**Dependence of the mean nearest-neighbour distance of Zr2TiNbSi4 (Pmmm) on strain along [001] under uniaxial stress**

The aim is to find the strain along [001] under uniaxial stress at which the mean nearest-neighbour distance of Zr2TiNbSi4 (Pmmm) reaches 2.6466 Å, within 0.0005 Å. This is determined by calculations with PBE in GPAW 26.7.0. The runs are restricted to the settings -1, -0.5, 0, +0.5 and +1 %.

An initial calculation at +0.5 % resulted in 2.6392 Å. Being below the target, this value calls for a second run to show which way to go. At 0 %, 2.6418 Å was obtained.

A straight line through the last two runs reaches the target at about −0.92 %. The nearest available setting, −1 %, gave 2.6467 Å. This is within the tolerance of the target, and the search was ended after three runs.